## Selecting one of the films that contain nitrogen by its band gap

Among 8 films that contain nitrogen, the aim is to find one whose band gap is 4.7 eV, within 0.1 eV. Each candidate is calculated in turn with HSE06 using VASP 6.6.1.

The table below lists the mean nearest-neighbour distance of every candidate, taken from earlier calculations.

```
candidate      crystal structure    film  mean nearest-neighbour distance (Å)
TaNO(110)                 P2_1/c   3.5 Å                                 1.91
SiN2(001)                   Pa-3   6.7 Å                                 1.58
ScBN2(11-20)                P3m1   6.1 Å                                 1.61
InAlN2(010)               Pna2_1   6.6 Å                                 1.89
AlBPN(11-20)                P3m1   4.7 Å                                 1.68
Mg3BN3(110)               P4/mmm  10.9 Å                                 1.74
GaBN2(11-20)                P3m1   8.6 Å                                 1.60
ScGaN2(10-10)               R-3m   5.4 Å                                 1.92
```

Among films that contain nitrogen, a larger mean nearest-neighbour distance has mostly gone with a smaller band gap in earlier results, and the search uses this as a guide. First, ScGaN2(10-10) is calculated. Its band gap is 1.8 eV. Too low, so SiN2(001) is tried next, with a smaller mean nearest-neighbour distance of 1.58 Å. Its result is 4.7 eV. This is the crystal the search was looking for, found after two runs.